Target: minimum direct gap of 5.5 eV, tolerance 0.2 eV, among 13 crystals that contain germanium. Minimum direct gap is computed per candidate, using GLLB-SC in GPAW. Geometry came from a prior PBEsol relaxation.

Candidates with their known mean atomic mass:

```
candidate,structure,mean atomic mass (u)
GeO2,Pbcn,35
ZrGe3O8,C222,36
SiGeO4,P2_12_12,27
HfPtGe,half-Heusler,149
Ge3Sn3N8,R-3m,49
GePbSeS3,P1,76
MgGeSe3,R3c,67
Si2Ge,C2/m,43
Li4SiGeO6,Cm,19
SrAlGeH,P3m1,47
Ge5SnTe6,Pm,104
MgGeN2,P3m1,31
Ti4PdPt3Ge4,P-43m,98
```

Guide for the selection: in earlier results for crystals that contain germanium, mean atomic masses and minimum direct gaps mostly move in opposite directions.

The first crystal calculated is Li4SiGeO6, with a minimum direct gap of 7.6 eV. The result is above target, so Ge3Sn3N8, with a higher mean atomic mass of 49 u, is next. It gives 2.0 eV. A straight line through the last two results puts the target at a mean atomic mass of about 30 u. Closest remaining: MgGeN2 (31 u), giving 1.3 eV. MgGeN2 breaks the rule of thumb. Other factors besides mean atomic mass matter here. Result too low. Next candidate SiGeO4, mean atomic mass 27 u, lower than before. Result 5.6 eV. Target met. This crystal ends the search after four runs.